**The biaxial strain in the (110) plane at which SrF2 (fluorite) has the wanted volume per atom**

Which biaxial strain in the (110) plane puts the volume per atom of SrF2 (fluorite) at 15.91 Å³, within 0.03 Å³? Calculations with vdW-DF-cx in SIESTA 5.4.2 settle it. Runs are only available at -1.5, -0.75, 0, +0.75 and +1.5 %.

I started at +1.5 % and got 16.32 Å³. The value is too high, and since stretching a crystal usually gives it more volume, the next run uses 0 %. It gives 16.05 Å³. Drawing a straight line through the last two results gives about −0.78 %. At −0.75 %, the closest setting, the result is 15.91 Å³. That is within the tolerance, so the search stops here.